### Tuning the density of ZnCu2SiTe4 (I-42m) by biaxial strain in the (110) plane

Search for the biaxial strain in the (110) plane that brings the density of ZnCu2SiTe4 (I-42m) to 5.68 g/cm³, within 0.02 g/cm³, using PET-OMat-S calculations in UPET. The available settings are -3, -1.5, 0, +1.5 and +3 %. No runs are possible between or beyond them.

Starting at 0 % gives 5.57 g/cm³. The result is too low, and stretching a crystal usually lowers its density. Moved to −1.5 % accordingly, which gives 5.67 g/cm³. The run at −1.5 %, with 5.67 g/cm³, is close enough to 5.68 g/cm³. Total: two runs.